Among sheets that contain selenium, one crystal with the wanted effective electron mass

Which of 12 sheets that contain selenium has an effective electron mass of 0.090 mₑ, within 0.020 mₑ? The effective electron mass is calculated with PBE in VASP, one candidate at a time.

Each candidate's band gap is known from earlier work of this kind and is shown in the following table.

| candidate | band gap (eV) |
|---|---|
| Ga4Se3S | 1.88 |
| Ga4Te3Se3 | 0.52 |
| Ge5Sn3Se5S3 | 0.84 |
| Mg2SiSe6S | 1.39 |
| InSbSe3 | 0.70 |
| Mg2SnSe6S | 1.67 |
| SnSb2Te2Se2 | 0.33 |
| Mg2GeSe6S | 1.48 |
| Bi5SbSe9 | 0.76 |
| Zr2SeS3 | 0.82 |
| Ge2SnSb6Te6Se6 | 0.46 |
| Al3GaSe4 | 2.01 |

For sheets that contain selenium, earlier work suggests a general tendency: where the band gap is larger, the effective electron mass is mostly larger as well. The search makes use of this. Calculated first, Bi5SbSe9 has an effective electron mass of 0.116 mₑ. Since the value is too high, the next candidate should have a smaller band gap. InSbSe3, with 0.70 eV, gives 0.145 mₑ. The outcome for InSbSe3 runs against the rule of thumb and takes the value away from the target. Other factors besides the band gap must play a part, and the search continues. Since the value is too high, the next candidate should have a smaller band gap. Ge2SnSb6Te6Se6, with 0.46 eV, gives 0.100 mₑ. That matches the target of 0.090 mₑ, so this crystal is the one being looked for.